We searched 12 crystals that contain chlorine for a band gap of 0.85 eV (within 0.10 eV). The band gap of each candidate was computed in turn with rev-vdW-DF2 in Quantum ESPRESSO 7.5. Each candidate's formation energy is already available from earlier calculations, and we list these values here.

| candidate | structure | formation energy (eV/atom) |
|---|---|---|
| ScAlCl6 | R3 | -2.0098 |
| HgCl2 | fluorite | -0.4913 |
| CdPbSbCl | P3m1 | -0.1692 |
| PdBrCl | R3m | -0.3686 |
| CdSnCl4 | C2/m | -1.1740 |
| Hg3Bi2S2Cl8 | C2/m | -0.8538 |
| Al2PCl | P3m1 | -0.3579 |
| SnCl3 | P-31m | -0.9928 |
| Cd2Si2As3Cl3 | Cm | -0.3749 |
| PdCl2 | C2/c | -0.5721 |
| Sn2SbS2Cl3 | Cmc2_1 | -0.7693 |
| HfCdCl6 | R-3m | -1.6304 |

For crystals that contain chlorine, earlier results indicate that the band gap is mostly smaller where the formation energy is higher. We rely on this when choosing candidates.

Calculating Hg3Bi2S2Cl8 first, we find a band gap of 2.84 eV. The result exceeds the target, which points to a higher formation energy. We therefore take CdPbSbCl (-0.1692 eV/atom) and obtain 0.00 eV. The last two results, joined by a straight line, suggest a formation energy of about -0.3741 eV/atom. Among the remaining crystals, Cd2Si2As3Cl3 with -0.3749 eV/atom is closest. Its result is 0.00 eV. The value lies below the target, so we move to PdCl2, whose lower formation energy of -0.5721 eV/atom should help. It gives 0.65 eV. From a linear estimate based on the last two results, the target corresponds to a formation energy near -0.6328 eV/atom. The closest remaining candidate is Sn2SbS2Cl3 (-0.7693 eV/atom), which yields 0.83 eV. This is close enough to 0.85 eV to satisfy the tolerance, and we take this crystal as the result.